**Finding a crystal with a chosen effective electron mass among crystals that contain aluminium**

In this exercise we search among 11 crystals that contain aluminium for one whose effective electron mass is 0.592 mₑ within 0.010 mₑ. Each candidate is calculated in turn with r2SCAN+rVV10 in VASP. We start from structures that had already been relaxed with r2SCAN. From earlier calculations we have the band gap for each candidate. These values are shown below.

| candidate | band gap (eV) |
|---|---|
| TaAl2SbO8 (P2) | 3.95 |
| La2ScAlO6 (P4/mmm) | 3.39 |
| Al2Ga6AsP7 (P3m1) | 1.57 |
| LaAl2BiO6 (P4/nbm) | 3.38 |
| AlGa3InSb4As (Cm) | 0.52 |
| KHf2AlO6 (Amm2) | 3.15 |
| ScAl2Ag3O6 (C2/m) | 1.96 |
| Ga3AlN4 (Cm) | 2.86 |
| LaAl2BiO6 (Imm2) | 3.81 |
| AlInO3 (P6_3/mmc) | 3.00 |
| La2YAl3O9 (P-3m1) | 3.74 |

Earlier results for crystals that contain aluminium show that those with a larger band gap mostly have a larger effective electron mass, and we use this to guide the choice among the candidates.

First we calculate AlGa3InSb4As and obtain an effective electron mass of 0.038 mₑ. We are below the target and therefore move to a larger band gap. For LaAl2BiO6 (P4/nbm), at 3.38 eV, we find 0.585 mₑ. This crystal is therefore the one we were looking for.